### The strain along [001] under uniaxial stress that brings NiRuSi2 (P2_1) to the wanted mean nearest-neighbour distance

The task is to find the strain along [001] under uniaxial stress at which NiRuSi2 (P2_1) has a mean nearest-neighbour distance of 2.365 Å, within 0.001 Å. I use PBEsol calculations in GPAW for it. I can run the calculations at -3, -2, -1 and 0 % and at no other settings.

The first result, at −2 %, is 2.358 Å.

At this point the result is too low, and stretching a crystal usually moves its atoms apart. That points to −1 %, and the run there gives 2.365 Å.

It falls within the tolerance, which ends the search after two runs.